To find which of 14 crystals that contain zinc came to a band gap of 1.16 eV, within 0.10 eV, candidates were calculated singly in VASP 6.6.1 with LAK. The geometries used here came from an earlier relaxation with PBEsol. The mean atomic mass was already known for each candidate and is listed below.

| candidate | structure | mean atomic mass (u) |
|---|---|---|
| SrZn5 | P6/mmm | 69.1 |
| Zn11Co2 | I-43m | 64.4 |
| MgZnO2 | P-4m2 | 30.4 |
| MnZnTe2 | R3m | 93.9 |
| Zn3Be2O5 | Imm2 | 29.4 |
| SrZn2As2 | P-3m1 | 73.6 |
| Ca2Zn3O5 | R3m | 35.6 |
| Zn5TeS4 | I-4m2 | 58.3 |
| Mg2ZnCdS4 | R-3m | 44.3 |
| Zn3Cd2SeS4 | R3m | 62.8 |
| EuZn2BiP | P3m1 | 104.5 |
| ZnP4 | P4_12_12 | 37.9 |
| Mg3ZnSe2S2 | Fmm2 | 45.0 |
| ZnSnO3 | R3c | 46.4 |

The choice of candidates followed earlier results for crystals that contain zinc, in which a higher mean atomic mass mostly came with a smaller band gap.

For the first candidate, EuZn2BiP, the result was 0.00 eV.

To raise the value, SrZn2As2 was calculated next, its mean atomic mass being 73.6 u and thus lower. The result was 1.08 eV.

The crystal therefore met the requirement, and the search stopped here.